The question here is at which biaxial strain in the (0001) plane the volume per atom of SiO2 (P3_121) reaches 13.805 Å³, within 0.030 Å³. I answer it with calculations using PBE in VASP. The calculations can be set up at -0.75, 0, +0.75 and +1.5 %, and at no other settings.

Starting at -0.75 %, the calculation gives 13.245 Å³.

So far the result is too low. It is known that stretching a crystal usually gives it more volume. That points to +0.75 % as the next setting, and it gives 13.606 Å³.

Linearly, the last two runs point to about +1.58 %. The run at +1.5 %, as close as the settings allow, gives 13.802 Å³.

With this result inside the tolerance, the search is complete after three runs.